Question: which of 8 crystals of four elements has a minimum direct gap of 0.80 eV, within 0.09 eV? The minimum direct gap is calculated with r2SCAN+D3(BJ) in the unnamed code, one candidate at a time. Known mean nearest-neighbour distance, taken from earlier calculations, per candidate:

<table>
<tr><th>candidate</th><th>structure</th><th>mean nearest-neighbour distance (Å)</th></tr>
<tr><td>ZrSn2Se2S4</td><td>C2/m</td><td>2.600</td></tr>
<tr><td>LaTi2CuO6</td><td>P4/mmm</td><td>2.069</td></tr>
<tr><td>Zn4Hg4SeS7</td><td>P3m1</td><td>2.408</td></tr>
<tr><td>KLaHf2O6</td><td>Fm-3m</td><td>2.220</td></tr>
<tr><td>GaPSe2S2</td><td>C2</td><td>2.147</td></tr>
<tr><td>TiSn2Se2S4</td><td>C2/m</td><td>2.533</td></tr>
<tr><td>HfSn2Se2S4</td><td>C2/m</td><td>2.593</td></tr>
<tr><td>CuCSN</td><td>P6_3mc</td><td>1.466</td></tr>
</table>

For crystals of four elements, earlier results indicate that the minimum direct gap is mostly smaller where the mean nearest-neighbour distance is larger. The search uses this to decide which candidate to try.

First candidate: KLaHf2O6, with 3.27 eV. Too high, so the search moves to a larger mean nearest-neighbour distance. ZrSn2Se2S4 has 2.600 Å and gives 0.79 eV. This is the one that was looked for, with the target of 0.80 eV met.